For TaNbC2 (P-6m2), the task is to tune the biaxial strain in the (0001) plane until the maximum zone-centre phonon frequency without LO shift is 707.9 cm⁻¹ to within 0.8 cm⁻¹. The calculations were done with LDA in the unnamed code. We can only run at -0.8, 0, +0.8 and +1.6 %, which means the closest match among those is the best we can report.

Starting at 0 %, the result is 702.3 cm⁻¹. The value is below the target, but a single run doesn't show the direction. A second run at +1.6 % gives 713.6 cm⁻¹. Drawing a straight line through the last two results puts the target at roughly +0.79 %. The closest available setting, +0.8 %, gives 708.1 cm⁻¹. This one is inside the tolerance, which ends the search.